# Searching crystals of space group R3m that contain phosphorus for a wanted elastic constant C11

The search runs over 12 crystals of space group R3m that contain phosphorus. The target elastic constant C11 is 93.8 GPa, within 6.0 GPa. One candidate at a time gets a PET-OMat-S calculation in UPET 0.3.1. From earlier calculations, we already know the mean nearest-neighbour distance of each candidate. Here they are.

| candidate | mean nearest-neighbour distance (Å) |
|---|---|
| B5SbAs3P | 2.0658 |
| GaIn2As2P5 | 2.4337 |
| AlGa4P3N2 | 2.1486 |
| AlGa6As4P3 | 2.4257 |
| Al3In2Sb4P | 2.6426 |
| Al4PN3 | 1.9590 |
| Ga5SbAs3P | 2.4787 |
| Al2In5Sb2P5 | 2.5345 |
| In5SbAs3P | 2.6702 |
| Al5SbAs3P | 2.4719 |
| In2Ni3PBr | 2.3530 |
| Al2In3P5 | 2.4531 |

For crystals of space group R3m that contain phosphorus, a larger mean nearest-neighbour distance mostly goes with a lower elastic constant C11. That is what earlier results show. So it guides which candidate we pick.

1. The first candidate is Al5SbAs3P. Its elastic constant C11 comes out at 117.5 GPa.
2. Above target. We go to Al2In5Sb2P5, with its larger mean nearest-neighbour distance of 2.5345 Å, and get 94.0 GPa.

That result falls inside the tolerance. The search ends here with this crystal, after two runs.